# Finding a target lattice parameter a among crystals of space group I4/mmm that contain antimony

Among 11 crystals of space group I4/mmm that contain antimony, one with a lattice parameter a of 3.8102 Å (tolerance 0.0800 Å) is wanted. Candidates are calculated singly with PET-MAD-S 1.6 in UPET 0.3.1. The mean atomic mass of each candidate is already known:

\begin{tabular}{lr}
\hline
candidate & mean atomic mass (u) \\
\hline
InAu3Sb2 & 158.2 \\
Ba4BiSb2AsO12 & 63.4 \\
K5Ba2Sb3 & 83.5 \\
CuAu2Sb2 & 140.2 \\
SrPd2Sb2 & 108.8 \\
In3Sb2P & 103.2 \\
Sb2TeS2 & 87.0 \\
Ca2Sb & 67.3 \\
La2Sb & 133.2 \\
BaRh2Sb2 & 117.3 \\
ZnAu2Sb2 & 140.6 \\
\hline
\end{tabular}

For crystals of space group I4/mmm that contain antimony, earlier results link a higher mean atomic mass to a smaller lattice parameter a in most cases. This trend guides which candidate is tried next. The search begins with K5Ba2Sb3, whose lattice parameter a is 5.8872 Å. Too high. The next candidate, ZnAu2Sb2, has a higher mean atomic mass of 140.6 u and gives 3.8621 Å. ZnAu2Sb2 gives 3.8621 Å, which meets the target of 3.8102 Å. In total this needed two runs.